Using PET-OMAD-S in UPET, we search for the pressure that brings the mean nearest-neighbour distance of InPd (CsCl type) to 2.7809 Å, accepting any result within 0.0040 Å. The calculations can be done at 0, 3, 6 and 9 GPa and at no other settings.

The search begins at 0 GPa, with a result of 2.8127 Å. Our current value was too high. Physics helps here: pressure usually brings the atoms closer together. That fixes the side of the next setting, 3 GPa, and the run there gave 2.7917 Å. The last step went the right way but not far enough, so the next run is at 9 GPa, further on. It gives 2.7565 Å. Taking a straight line through the last two runs, we expect the target near 4.8 GPa. The run at 6 GPa, the nearest setting available, gives 2.7731 Å. No available setting meets the tolerance. The neighbours 3 GPa and 6 GPa bracket the target of 2.7809 Å, yet both miss it. Of the two, 6 GPa comes closest with 2.7731 Å, and interpolating linearly between them puts the target near 4.7 GPa.